### Controlling the minimum direct gap of BeSe (zinc blende) by shear strain between [110] and [001]

For BeSe (zinc blende), we seek the shear strain between [110] and [001] at which the minimum direct gap comes to 3.91 eV within 0.02 eV, using PBEsol calculations in VASP. Calculations are available only at 0, +1.5, +3 and +4.5 %, so the answer must be chosen from these settings.

At 0 %, the starting point, the result is 4.26 eV. A value above the target at the extreme first setting leaves only the settings on one side. Of these, +3 % comes next and yields 4.06 eV. A linear estimate places the target at about +5.2 %. At +4.5 %, the nearest available setting, the result is 3.90 eV. With this result inside the tolerance, the search stops.